Biaxial strain in the (001) plane as a route to a target strain normal to the plane in RhBi2 (P2_1/c)

At which biaxial strain in the (001) plane does the strain normal to the plane of RhBi2 (P2_1/c) reach 4.5 %, within 0.5 %? Calculations with SevenNet-0 in SevenNet answer this. The available settings are -3, -1.5, +1.5 and +3 %, and no others can be run.

A first run at +3 % gives −4.6 %. So far the result is too low. It is known that a crystal that is stretched in a plane usually gets thinner across it. This points to −1.5 % as the next setting, which gives 2.3 %. By a linear estimate from the last two runs, the target lies at about −2.9 %. The next run uses the nearest setting, −3 %, and gives 4.8 %. This is within the tolerance, and the search ends after three runs.

The following table gives each run in sequence, from first to last.

```
strain (%)  normal strain (%)
3                        −4.6
−1.5                      2.3
−3                        4.8
```